Candidates are drawn from 8 antimony-doped crystals, and for each in turn the substitution energy is calculated with r2SCAN+rVV10 in the unnamed code. The aim is a value of 1.6 eV, within 0.1 eV.

Earlier calculations give the change in volume per atom of every candidate, as set out in the following table.

| candidate | crystal structure | defect | change in volume (%) |
|---|---|---|---|
| Si9Sn | R3m | Sb-doped, cell of 40 atoms | −0.4 |
| Bi2TeO2 | I4/mmm | Sb-doped, cell of 25 atoms | 0.7 |
| PbO | P6_3mc | Sb-doped, cell of 32 atoms | −1.4 |
| AlAgHg2S4 | I-42m | Sb-doped, cell of 32 atoms | 2.1 |
| NbWS4 | P-6m2 | Sb-doped, cell of 24 atoms | 2.6 |
| SnS2 | CdI2 type | Sb-doped, −1.6% biaxial strain in the (0001) plane, cell of 54 atoms | 0.0 |
| WMo2Te4Se2 | P-6m2 | Sb-doped, cell of 36 atoms | 3.1 |
| YScPt2Bi2 | P-4m2 | Sb-doped, cell of 24 atoms | −0.7 |

For antimony-doped crystals, earlier calculations indicate that the substitution energy is mostly higher where the change in volume per atom is larger. The selection of candidates follows this trend.

The search begins with Sb-doped SnS2, which gives 1.3 eV. With the result below the target, Sb-doped Bi2TeO2 follows, having a change in volume per atom of 0.7 %, which is larger. Its result is 1.6 eV. That result is within the tolerance, and this crystal is therefore the one sought.